The task is to find the strain along [0001] under uniaxial stress at which the Fermi velocity of VWCN (R3m) reaches 4.598 ×10⁵ m/s, within 0.009 ×10⁵ m/s. We answer it with PBEsol calculations in GPAW. Calculations are available only at -2, -1, 0, +1 and +2 %, so the answer has to be chosen from among these settings.

The search opens with a run at 0 %, which gives 4.556 ×10⁵ m/s. This is too low, and with a single run it is not clear which way to go, so a second run is made at +1 %. It gives 4.602 ×10⁵ m/s. This is within the tolerance, so the search ends here after two runs.